At what biaxial strain in the (110) plane does CdO (rock salt) reach a volume per atom of 12.90 Å³, within 0.02 Å³? I addressed this with a series of r2SCAN calculations in GPAW. Calculations can be carried out only at the following settings: -1, 0, +1 and +2 %.

The initial calculation at 0 % resulted in 13.03 Å³.

It is known that stretching a crystal usually gives it more volume. As my value so far was too high, I moved to −1 %, where the calculation gave 12.91 Å³.

This lies within the tolerance around the target of 12.90 Å³, so I ended the search after two runs.